## Search over biaxial strain in the (10-10) plane for a chosen volume per atom in CdCO3 (R-3c)

The question is which biaxial strain in the (10-10) plane gives CdCO3 (R-3c) a volume per atom of 12.163 Å³, within 0.020 Å³. It is answered by calculations with PBE, carried out in VASP. Calculations are available only at the following settings: -1.5, -0.75, 0, +0.75 and +1.5 %.

A first calculation at 0 % gives 12.066 Å³.
The next run uses +0.75 % and gives 12.162 Å³. This choice follows from the value so far being too low, since stretching a crystal usually gives it more volume.
As this falls within the tolerance, the search is complete.